### How the share of Ti replaced by Al can be chosen to give TiB2 (P6/mmm) a set heat capacity at 300 K

The question for TiB2 (P6/mmm) is this: at which share of Ti replaced by Al does its heat capacity at 300 K come to 16.04 J/(K·mol of atoms), within 0.07 J/(K·mol of atoms)? Calculations with PBEsol in Quantum ESPRESSO will tell us. We should keep in mind that runs are possible only at 0, 33.3, 66.7 and 100 %.

The search opens with a run at 33.3 %, which gives 15.06 J/(K·mol of atoms). Since the result is too low and one point does not reveal the direction, we try 66.7 % next and obtain 15.90 J/(K·mol of atoms).

The last step went in the right direction but not far enough, so we move further on, to 100 %. It gives 16.25 J/(K·mol of atoms). The search ends without a setting that hits the target. The results for the neighbouring settings 66.7 % and 100 % bracket 16.04 J/(K·mol of atoms), but neither lies within the tolerance. Interpolating linearly between them, the target would be reached at about 80 %, while the closest actual result is that of 66.7 %, 15.90 J/(K·mol of atoms).